**Status of the search among crystals that contain aluminium for a wanted minimum direct gap**

This search covers 15 crystals that contain aluminium. The target is a minimum direct gap of 2.8 eV, with a tolerance of 0.1 eV, and I calculate the candidates singly with r2SCAN+rVV10 in VASP.

I start from earlier calculations, which give the formation energy for every candidate:

| candidate | formation energy (eV/atom) |
|---|---|
| AlBN2 (Pmm2) | −1.02 |
| Al4AsP3 (Amm2) | −0.69 |
| Al2GaAs3 (Imm2) | −0.55 |
| AlBAsN (Amm2) | −0.65 |
| Al2SeS (R3m) | −0.93 |
| AlGaSbAs (Pmm2) | −0.33 |
| AlB3N4 (P-6m2) | −0.76 |
| AlCuO2 (R-3m) | −2.38 |
| AlGaIn2Sb4 (P-42m) | −0.19 |
| AlB2N3 (P-3m1) | −0.68 |
| LiAlTe2 (P3m1) | −0.70 |
| AlB2N3 (C2/m) | −1.12 |
| BaLaAlO4 (I4mm) | −3.47 |
| AlSiSe (R-3m) | −0.57 |
| LaYAl2O6 (Imm2) | −3.74 |

Earlier results for crystals that contain aluminium indicate that the minimum direct gap tends to be smaller when the formation energy is higher, so I chose candidates with this in mind.

I started with AlGaSbAs. Its minimum direct gap comes out as 0.7 eV. The value is below the target. I therefore chose AlCuO2, with its lower formation energy of −2.38 eV/atom, and got 2.9 eV. This crystal meets the target of 2.8 eV, and I stopped the search here.